**Matching a wanted band gap for Mg3Al2N4 (C2/c) by adjusting the share of Mg replaced by Zn**

For Mg3Al2N4 (C2/c), which share of Mg replaced by Zn brings the band gap to 3.5 eV, within 0.1 eV? Each trial is an r2SCAN calculation in VASP. The available settings are 0, 16.7, 50, 83.3 and 100 %. There are no runs at any other setting.

The first calculation, at 83.3 %, yields 1.7 eV.

Too low, and one run alone gives no direction. At 16.7 % the result is 3.0 eV.

Right direction, too short a step. So we go on to 0 %, which gives 3.5 eV.

That meets the target of 3.5 eV within the tolerance, which ends the search.